Our target is an effective electron mass of 0.274 mₑ, within 0.010 mₑ, among 9 crystals that contain oxygen. The effective electron mass is calculated one crystal at a time with PBE+D3 in Quantum ESPRESSO. The geometries come from an earlier relaxation with PBE. For reference, these are the minimum direct gaps of the candidates from earlier calculations.

| candidate | structure | minimum direct gap (eV) |
|---|---|---|
| InGaZnO4 | R3m | 1.1 |
| KNa7B4O10 | P1 | 3.7 |
| SiGeO4 | P2_1 | 4.0 |
| Ge2N2O | Cmc2_1 | 2.6 |
| CsSbH2O4 | P2_1 | 2.9 |
| Si2CO6 | C2 | 6.3 |
| SnCO4 | I-4 | 3.3 |
| AlInO3 | R3c | 2.3 |
| ZnAgP2HO7 | P-1 | 2.7 |

Earlier results for crystals that contain oxygen show that those with a larger minimum direct gap mostly have a larger effective electron mass. We use this to guide the choice.

Our first calculation, for InGaZnO4, gives 0.183 mₑ. Since the result is below the target, we pick AlInO3, with a larger minimum direct gap of 2.3 eV. Result: 0.276 mₑ. This crystal meets the target, and we stop after two runs.